# Which strain along [0001] under uniaxial stress gives Ru4Si3Ge (R3) the volume per atom I wanted

At what strain along [0001] under uniaxial stress does Ru4Si3Ge (R3) reach a volume per atom of 13.42 Å³, within 0.01 Å³? I worked it out with MACE-MPA-0 calculations in MACE. For this I'm restricted to runs at -1.5, -0.75, 0, +0.75 and +1.5 %.

I started at 0 % and got 13.55 Å³. So far the value is too high. We know that stretching a crystal usually gives it more volume, so the next setting I tried was -1.5 %. It gave 13.42 Å³. That meets the target within the tolerance, after two runs.